**A search for a target uniaxial stress of Sr2MoO4 (I4/mmm) by adjusting the strain along [100] under uniaxial stress**

At which strain along [100] under uniaxial stress does the uniaxial stress of Sr2MoO4 (I4/mmm) come to −4.0 GPa, within 0.7 GPa? This is answered with calculations using PBEsol in VASP 6.6.1. At settings other than -2.4, -1.2, +1.2 and +2.4 %, no runs could be done.

The search begins at +1.2 %, and the result there is 3.0 GPa. Up to this point the value was too high. It is known that more stretching needs more tensile stress, so the search moved to −2.4 % and obtained −8.0 GPa. A straight line through the last two runs reaches the target at about −1.1 %. The nearest available setting is −1.2 %, which gives −3.7 GPa. The difference from the target is within the tolerance, and the search was complete after three runs.